Which share of Se replaced by S gives PdSe2 (Pa-3) the mean nearest-neighbour distance we want

So for PdSe2 (Pa-3), we're looking for the share of Se replaced by S where the mean nearest-neighbour distance comes out at 2.1832 Å, within 0.0080 Å. The runs are r2SCAN, done in VASP 6.6.1. Runs are possible at 0, 37.5, 50, 87.5 and 100 %. That's the full list.

The first run is at 50 %, and it gives 2.3198 Å. That's too high. One run doesn't tell us which way to go. So we try 87.5 % next. It gives 2.2085 Å. Draw a straight line through the last two runs. It hits the target at about 96 %. The nearest setting we can use is 100 %. There we get 2.1883 Å. That is close enough to 2.1832 Å. The search is done after three runs.

The table below lists every run so far, in order.

| share replaced (%) | mean nearest-neighbour distance (Å) |
|---|---|
| 50 | 2.3198 |
| 87.5 | 2.2085 |
| 100 | 2.1883 |